**Selection among films that contain aluminium by electron affinity**

A crystal is sought among 11 films that contain aluminium whose electron affinity lies within 0.050 eV of 3.975 eV. The candidates are calculated in turn with PBE, run in VASP 6.6.1.

Values of band gap, known from earlier calculations, are as follows for each candidate.

| candidate | crystal structure | film | band gap (eV) |
|---|---|---|---|
| Al3InP4(11-20) | P3m1 | 5.9 Å | 1.24 |
| Al4AsP3(010) | Cm | 5.9 Å | 0.40 |
| Al4GaP5(100) | I-4m2 | 3.9 Å | 2.20 |
| Al2InSb3(010) | Imm2 | 13.5 Å | 0.68 |
| AlGa2As2P(010) | Imm2 | 18.0 Å | 0.97 |
| Al3GaSb3As(11-20) | R3m | 10.8 Å | 0.58 |
| LiAlO2(001) | P4_12_12 | 7.9 Å | 3.73 |
| AlGa2P3(11-20) | P3m1 | 9.7 Å | 1.04 |
| Al2InAs3(010) | Imm2 | 6.2 Å | 0.23 |
| AlGa2N3(11-20) | P3m1 | 6.4 Å | 1.77 |
| Al3Ga2AsP4(11-20) | R3m | 5.9 Å | 0.46 |

For films that contain aluminium, earlier results suggest that a larger band gap usually comes with a smaller electron affinity, so the choice follows that trend.

The search begins with Al4GaP5(100), and the result is 3.757 eV. The result is below the target. The next candidate should have a smaller band gap, and AlGa2N3(11-20) (band gap 1.77 eV) gives 3.972 eV. This crystal is the one sought, and the search ends.